This record covers a search among 10 crystals that contain magnesium for a minimum direct gap of 8.74 eV within 0.20 eV. The minimum direct gap of each candidate was calculated individually, using GLLB-SC in GPAW. The structures were not relaxed in these runs. They had been relaxed earlier with PBE.

The table below gives the known mean atomic mass for every candidate.

```
candidate,structure,mean atomic mass (u)
MgZn2O3,Imm2,34
MgHgS2,R3m,72
MgZn5S6,Cm,45
MgPb4Se2S3,Cm,111
MgZnSiGeO6,R3,29
Mg3CdTe4,P-43m,87
Mg3Te2Se,P3m1,68
Mg3CdF8,Pm-3m,28
MgZnSe2,P6_3mc,62
MgZn2SnO4,P-42m,42
```

The candidates were ordered using a trend found in earlier results for crystals that contain magnesium: those with a higher mean atomic mass mostly had a smaller minimum direct gap.

The search started with MgZn2SnO4, which gave 1.83 eV. Too low. The next candidate, Mg3CdF8, had a lower mean atomic mass (28 u) and gave 8.70 eV. The result met the target of 8.74 eV within the tolerance, so this was the crystal being sought.